**Matching a specified density among crystals of the CsCl type**

Among 12 crystals of the CsCl type, a crystal with a density of 12.53 g/cm³ (tolerance 0.30 g/cm³) is sought. Each candidate is calculated separately with SevenNet-l3i5 in SevenNet. Candidates and their known mean atomic mass:

```json
[
  {"candidate": "TaMo", "mean atomic mass (u)": 138.45},
  {"candidate": "HfRu", "mean atomic mass (u)": 139.78},
  {"candidate": "NiGe", "mean atomic mass (u)": 65.66},
  {"candidate": "MnAl", "mean atomic mass (u)": 40.96},
  {"candidate": "NbCu", "mean atomic mass (u)": 78.23},
  {"candidate": "FeRh", "mean atomic mass (u)": 79.38},
  {"candidate": "CoGe", "mean atomic mass (u)": 65.78},
  {"candidate": "MnAu", "mean atomic mass (u)": 125.95},
  {"candidate": "CoPt", "mean atomic mass (u)": 127.01},
  {"candidate": "NbMo", "mean atomic mass (u)": 94.43},
  {"candidate": "KBr", "mean atomic mass (u)": 59.50},
  {"candidate": "MgRh", "mean atomic mass (u)": 63.61}
]
```

Selection rule, valid for crystals of the CsCl type: a higher mean atomic mass mostly indicates a higher density, according to earlier results.

Starting with TaMo, the calculation yields a density of 13.58 g/cm³. Since the value exceeds the target, the search moves to a lower mean atomic mass. CoPt, at 127.01 u, gives 15.50 g/cm³. The result for CoPt moved away from the target, contrary to the rule of thumb. Mean atomic mass therefore does not determine the outcome alone. The search continues. To lower the result, NbMo is chosen, whose mean atomic mass is lower (94.43 u). Its value is 9.19 g/cm³. Since the value falls short of the target, the search moves to a higher mean atomic mass. MnAu, at 125.95 u, gives 12.43 g/cm³. The result agrees with the target of 12.53 g/cm³ within the tolerance. This crystal is therefore the one sought, found after four runs.